Finding the biaxial strain in the (0001) plane that sets the mean nearest-neighbour distance of SiSnC2 (P3m1)

This search looks for the biaxial strain in the (0001) plane at which the mean nearest-neighbour distance of SiSnC2 (P3m1) comes to 1.961 Å, within 0.001 Å. Each run uses MACE-MPA-0 in MACE. Only the values -2.25, -1.5, -0.75 and 0 % can be sampled in the calculations.

The first run, at 0 %, gives 1.977 Å. The value is too high at this point. We moved to -0.75 %, since stretching a crystal usually moves its atoms apart. The new value is 1.971 Å. The last two runs, joined by a straight line, point to about -2.00 %. At -2.25 %, the nearest available setting, the result is 1.959 Å. The results at -2.25 % and -0.75 % bracket the target. A run at -1.5 %, between them, gives 1.965 Å. The results for -2.25 % and -1.5 % lie on either side of the target of 1.961 Å. These settings are neighbours. Neither is within the tolerance, so no setting fits. The nearest result is 1.959 Å, from -2.25 %. Between the two, a straight line reaches the target at about -2.00 %.